This search aims to find which of 10 crystals of the CdI2 type reaches a Young's modulus of 92 GPa, to within 2 GPa. The calculations use optB88-vdW in CP2K 2026.2, one crystal after another.

For every candidate, the volume per atom is known from previous calculations, as the following table shows.

```
candidate  volume per atom (Å³)
HfTe2                     31.75
SiS2                      18.41
SnS2                      23.50
LiAu2                     16.49
ZrSe2                     26.14
RuSe2                     20.45
SnSe2                     27.35
TiSe2                     22.45
SiO2                       9.26
SiSe2                     22.41
```

Among crystals of the CdI2 type, the volume per atom and the Young's modulus tend to move in opposite directions in earlier results, so a larger volume per atom points to a lower Young's modulus. This helps decide where to look.

The first candidate is RuSe2, and its Young's modulus comes out at 54 GPa.

The result falls short, which calls for a crystal with a smaller volume per atom. The choice falls on SiO2, at 9.26 Å³, and the calculation gives 144 GPa.

Drawing a straight line through the two latest results suggests a volume per atom of roughly 15.73 Å³. The nearest remaining candidate is LiAu2, at 16.49 Å³, which yields 63 GPa.

After three runs, the search ends without a match. Judging by the results gathered so far and the rule that steered the search, the crystal we are looking for should have its volume per atom somewhere between 9.26 Å³ and 16.49 Å³, yet none of the candidates still untried falls in that window. The nearest result came from LiAu2, at 63 GPa.